# Al4SbAsP2 (Pmm2): adjusting pressure to reach a given density

For Al4SbAsP2 (Pmm2) I look for the pressure that brings the density to 3.34 g/cm³ within 0.01 g/cm³. The runs are PBE+D3 calculations done in CP2K. For this question I am restricted to runs at 0, 1.5, 3 and 6 GPa.

A first calculation at 0 GPa yields 3.27 g/cm³.

Because pressure raises the density, a value that is too low tells me which side to search. I choose 1.5 GPa and obtain 3.34 g/cm³.

This is within the tolerance, so I stop here.